A value of the pressure is sought for which AlGa2AsN4 (P-4m2) has a change in volume per atom of -3.9 %, within 0.3 %. The change in volume per atom is calculated with r2SCAN+D4 using the unnamed code. Calculations are available only at the settings 3, 6, 9 and 12 GPa.

Starting at 3 GPa, the calculation yields -1.7 %. The first run was made at an extreme of the available settings, and the value obtained was too high. Only the settings on one side therefore remain, and 6 GPa is taken next. It gives -3.3 %. The direction is correct, but a larger step is needed. At 9 GPa, a value of -4.7 % is found. Between the neighbouring settings 6 GPa and 9 GPa no further setting is available, and the target of -3.9 % falls between their results. Neither result is within the tolerance. The best approximation is -3.3 %, obtained at 6 GPa. By interpolation along a straight line, the target would be reached at about 7.3 GPa.